The question is which of 10 crystals of space group P4mm comes within 0.08 ×10⁵ m/s of a Fermi velocity of 2.51 ×10⁵ m/s. Calculations with PBEsol in Quantum ESPRESSO 7.5 check one candidate at a time. The geometries are those relaxed beforehand with PBE.

The mean atomic mass of each candidate, known beforehand, appears below.

```
candidate	mean atomic mass (u)
NbAlCoNi	59.38
PtRuSiGe	99.22
TaAlCoNi	81.39
TiPdPt2	136.11
IrRuSiGe	98.50
CoNi2Cu	59.97
NiPtRu2	113.98
TiFe2Pd	66.49
TiCo2Pd	68.04
TiAlCoNi	48.12
```

For crystals of space group P4mm, earlier results link a higher mean atomic mass to a higher Fermi velocity in most cases. The search uses this to pick candidates. The search begins with TaAlCoNi, whose Fermi velocity is 3.56 ×10⁵ m/s. Since the value is too high, we choose TiAlCoNi, whose mean atomic mass is lower at 48.12 u. Its result is 2.55 ×10⁵ m/s. This crystal meets the target of 2.51 ×10⁵ m/s. The search ends after two runs.